### Matching a set density for InCuSe2 (I-42d) by varying the pressure

The aim is to find the pressure at which the density of InCuSe2 (I-42d) reaches 5.81 g/cm³, to within 0.02 g/cm³. This is determined from calculations with SevenNet-l3i5+D3(BJ) in SevenNet 0.13.0. Results can only be obtained for 0, 1, 2, 3 and 4 GPa.

The search begins at 2 GPa, which gives 5.89 g/cm³.

At this stage the result is too high. It is known that pressure raises the density, so the search moved to 1 GPa, which gave 5.80 g/cm³. As this is within the tolerance around the target, the search ends.